### Search over share of W replaced by Zr for a prescribed lattice parameter b in W3Mo (Cmmm)

Calculations with PBEsol in VASP were used to find the share of W replaced by Zr that brings the lattice parameter b of W3Mo (Cmmm) to 4.52 Å within 0.01 Å. The computed settings are restricted to 0, 4.17, 8.33 and 16.67 %.

The search starts at 8.33 %, with a result of 4.49 Å.

As the value is below the target and its dependence on the setting is not yet known, a further run was made at 16.67 %, yielding 4.53 Å.

This value lies within the tolerance of the target, and the search stops here.